### Picking from films that contain zinc by ionisation energy

The aim is a crystal with an ionisation energy of 5.168 eV, within 0.090 eV, chosen from 12 films that contain zinc. Candidates are calculated one by one with PBE+D3(BJ) in CP2K. The geometries used here come from an earlier relaxation with PBE, which is a different method.

I start from the band gap of the candidates, which is known from earlier calculations:

| candidate | crystal structure | film | band gap (eV) |
|---|---|---|---|
| Li5Zn7Cu2P7(110) | – | 14 Å, Cu at the surface | 0.558 |
| ZnCd2S3(11-20) | P3m1 | 8.1 Å | 1.857 |
| Li5Zn7In2P7(110) | – | 14 Å, In at the surface | 0.848 |
| ZnHgSe2(11-20) | P3m1 | 6.3 Å | 1.464 |
| ZnHgS2(11-20) | R3m | 6.0 Å | 1.519 |
| Ba3Zn2As4(010) | C2/m | 4.5 Å | 0.384 |
| ZnSnO3(0001) | R-3 | 4.8 Å | 2.388 |
| ZnGeN2(100) | Pna2_1 | 5.5 Å | 1.482 |
| Mg2ZnO3(100) | C2/m | 12.8 Å | 2.404 |
| ZnSnN2(100) | Pca2_1 | 8.9 Å | 0.170 |
| Mg3ZnO4(010) | C2/m | 4.5 Å | 0.470 |
| ZnCdSe2(11-20) | P3m1 | 4.2 Å | 2.421 |

Earlier results tell me that, for films that contain zinc, the ionisation energy mostly follows the band gap. This guides which candidate I try next.

1. The first candidate is Ba3Zn2As4(010). It gives 2.668 eV.
2. Since the value lies below the target, I choose a crystal with a larger band gap. This is ZnSnO3(0001) (2.388 eV), which gives 6.894 eV.
3. A straight line through the last two results puts the target at a band gap of about 1.570 eV. Of the crystals left, ZnHgS2(11-20) comes nearest, at 1.519 eV, and it gives 5.925 eV.
4. Drawing a straight line through the two latest points, I expect the target at a band gap of about 0.840 eV. I take Li5Zn7In2P7(110), at 0.848 eV, the nearest one left, and obtain 3.893 eV.
5. A linear estimate from the last two runs gives a band gap of about 1.269 eV. The closest candidate still available is ZnHgSe2(11-20), at 1.464 eV, and it comes out at 5.739 eV.

Let me sum up where the search stands after five runs. Judging by the results and the rule I followed, the band gap I need lies between 0.848 eV and 1.464 eV. No candidate left untried has a band gap in that window. The best I found was 5.739 eV, for ZnHgSe2(11-20).